Biaxial strain in the (001) plane and the mean nearest-neighbour distance of SrCaCu2O4 (I4/mmm)

The aim was to find the biaxial strain in the (001) plane that brings the mean nearest-neighbour distance of SrCaCu2O4 (I4/mmm) to 2.1319 Å, within 0.0020 Å. I calculated it with PW91 in VASP 6.6.1. Calculations are possible at -1, -0.5, 0, +0.5 and +1 % only, and at no other setting.

My first run was at 0 %, and the result is 2.1143 Å. The current value is too low. From physics, stretching a crystal usually moves its atoms apart. The next setting is therefore +0.5 %, and there the value is 2.1229 Å. The linear estimate from the last two runs is about +1.02 %. I used +1 %, the nearest setting available, and it gives 2.1316 Å. That result lies close enough to the target of 2.1319 Å, and the search stops after three runs.